Searching crystals that contain mercury for a target minimum direct gap

In this example we search 8 crystals that contain mercury for a minimum direct gap of 0.16 eV, allowing 0.02 eV, and we calculate the minimum direct gap of one candidate at a time with LDA in the unnamed plane-wave code. Before starting, we list the formation energy of each candidate, which is known from earlier calculations.

| candidate | formation energy (eV/atom) |
|---|---|
| Be2Cd2HgTe5 (R3m) | −0.2274 |
| Cd2HgSeS2 (Cm) | −0.5005 |
| MgZn3Hg2Se6 (P31m) | −0.5717 |
| Mg2CdHg2Te3S2 (Cm) | −0.5728 |
| Zn2HgSeS2 (Cm) | −0.6150 |
| Zn2CdHg2Te5 (Cm) | −0.2752 |
| Hg4ICl7 (Pm) | −0.6811 |
| Mg2HgSeS2 (Cm) | −1.0153 |

Our choice is guided by earlier results for crystals that contain mercury, in which a higher formation energy mostly went along with a smaller minimum direct gap.

For the first candidate, Mg2CdHg2Te3S2, the minimum direct gap comes to 0.35 eV.

This is too high, so a crystal with a higher formation energy is chosen next: Cd2HgSeS2, with a formation energy of −0.5005 eV/atom. It gives 0.18 eV.

That falls within the tolerance, so the search ends here with this crystal after two runs.